A target minimum direct gap among crystals of space group Pmm2

We are looking among 8 crystals of space group Pmm2 for one with a minimum direct gap of 1.606 eV, give or take 0.070 eV. Each candidate is calculated separately with r2SCAN+D3(BJ) in GPAW.

For each candidate, the formation energy is already known from earlier calculations, as listed here.

\begin{tabular}{lr}
\hline
candidate & formation energy (eV/atom) \\
\hline
WMo3Se2S6 & -0.9770 \\
InB3PN3 & -0.1274 \\
AlBN2 & -0.9429 \\
WMo3S8 & -1.0588 \\
AlB3PN3 & -0.6216 \\
MgSn3O4 & -1.6564 \\
InBN2 & -0.0215 \\
W2SeS3 & -0.9120 \\
\hline
\end{tabular}

We can use what is known for crystals of space group Pmm2. In earlier results, those with a higher formation energy mostly had a smaller minimum direct gap, so that is how we pick. The first candidate is MgSn3O4, and its minimum direct gap comes out as 2.155 eV. Too high. We move to a higher formation energy and take WMo3S8, with −1.0588 eV/atom, which gives 1.617 eV. That is close enough to 1.606 eV. This crystal is the answer, and the search took two runs.